At which strain along [001] under uniaxial stress does the volume per atom of BaTiO3 (P4mm) come to 13.28 Å³? The tolerance is 0.01 Å³. Runs are done with PBE in VASP. Calculations can be done for -0.5, 0, +0.5 and +1 % and for no other settings.

The search starts at 0 %, which gives 13.32 Å³. Stretching a crystal usually gives it more volume. The value so far is too high. So -0.5 % is tried next. It gives 13.28 Å³. This is within the tolerance. The search ends here.